I wanted to know at which pressure the volume per atom of HfPbCO (P3m1) would come to 18.34 Å³, within 0.06 Å³. This was worked out with rev-vdW-DF2 calculations in CP2K 2026.2. The only settings at which runs could be carried out were 0, 1.5, 3 and 6 GPa.

The search began at 0 GPa, with a result of 18.52 Å³.

At this point the value was too high. From physics, pressure lowers the volume per atom. Following this, 3 GPa was run next and gave 17.95 Å³.

A linear estimate based on the last two runs gave about 0.9 GPa. The run at the nearest available setting, 1.5 GPa, gave 18.23 Å³.

The results for 0 GPa and 1.5 GPa, two neighbouring settings, bracketed 18.34 Å³, but neither was close enough. The search therefore ended without a match. 1.5 GPa was the closest, giving 18.23 Å³, and a straight line between the two points crossed the target near 0.9 GPa.